Among 10 crystals that contain copper, I search for a maximum zone-centre phonon frequency without LO shift of 235.1 cm⁻¹ within 10.0 cm⁻¹, using PBEsol in VASP for one candidate after another. The table gives the mean nearest-neighbour distance of each candidate, taken from earlier calculations.

```json
[
  {"candidate": "Al3NiCuRu", "structure": "P3m1", "mean nearest-neighbour distance (Å)": 2.5094},
  {"candidate": "SrCuH3", "structure": "cubic perovskite", "mean nearest-neighbour distance (Å)": 2.0070},
  {"candidate": "ZnCuO2", "structure": "R3m", "mean nearest-neighbour distance (Å)": 1.9456},
  {"candidate": "CuMo", "structure": "P4/mmm", "mean nearest-neighbour distance (Å)": 2.5628},
  {"candidate": "Cu2PtRh", "structure": "I-4m2", "mean nearest-neighbour distance (Å)": 2.6366},
  {"candidate": "KTiCuN2", "structure": "P-4m2", "mean nearest-neighbour distance (Å)": 2.1643},
  {"candidate": "Cu2PdSn", "structure": "Heusler", "mean nearest-neighbour distance (Å)": 2.6592},
  {"candidate": "Al2CuPd", "structure": "P-3m1", "mean nearest-neighbour distance (Å)": 2.5118},
  {"candidate": "AlCuAg2", "structure": "P4/mmm", "mean nearest-neighbour distance (Å)": 2.7287},
  {"candidate": "MgCuO2", "structure": "R3m", "mean nearest-neighbour distance (Å)": 1.9377}
]
```

Earlier results for crystals that contain copper show that those with a larger mean nearest-neighbour distance mostly have a lower maximum zone-centre phonon frequency without LO shift. I used this to choose among the candidates.

For ZnCuO2, the first candidate, I get 484.7 cm⁻¹.

Since the value is above the target, I choose KTiCuN2, whose mean nearest-neighbour distance is larger at 2.1643 Å. Its result is 541.0 cm⁻¹.

The result for KTiCuN2 moved away from the target, against the rule of thumb, so the mean nearest-neighbour distance is not all that counts. I continue the search. To bring the value down, I pick CuMo, with a larger mean nearest-neighbour distance (2.5628 Å), and get 256.8 cm⁻¹.

Drawing a straight line through the last two results, I expect the target at a mean nearest-neighbour distance of about 2.5932 Å. Cu2PtRh, with 2.6366 Å, is nearest and gives 235.3 cm⁻¹.

This is the crystal I was looking for.